**Locating the strain along [0001] under uniaxial stress at which MgZnSe2 (R-3m) reaches a set mean nearest-neighbour distance**

At which strain along [0001] under uniaxial stress does the mean nearest-neighbour distance of MgZnSe2 (R-3m) reach 2.702 Å, within 0.001 Å? We answer this with PET-OMat-S calculations in UPET. Runs are possible only at -2, -1, 0, +1 and +2 %, so the answer is limited to these settings.

The search begins at +2 %, which gives 2.718 Å. Setting +1 % is tried next and gives 2.714 Å. The choice follows from the last result being too high, since stretching a crystal usually moves its atoms apart. From the last two runs, a linear estimate gives -2.0 %. At -2 %, the closest available setting, the result is 2.702 Å. With this, the target is met and the search is complete.